Determination of the share of Si replaced by Ge required for a target shear modulus in Si (diamond)

The share of Si replaced by Ge at which the shear modulus of Si (diamond) reaches 44.17 GPa, within 1.00 GPa, was determined from PBE calculations performed with CP2K. The available settings are restricted to 0, 37.5, 50, 87.5 and 100 %.

A first run at 37.5 % gave 58.94 GPa.
A second run at 87.5 % was made to determine the direction, since the first value was too high. It yielded 47.16 GPa.
As the target had not yet been reached, the setting was moved further to 100 %, where 44.31 GPa was obtained.
With this value, the target is reproduced within the tolerance, and the search was terminated.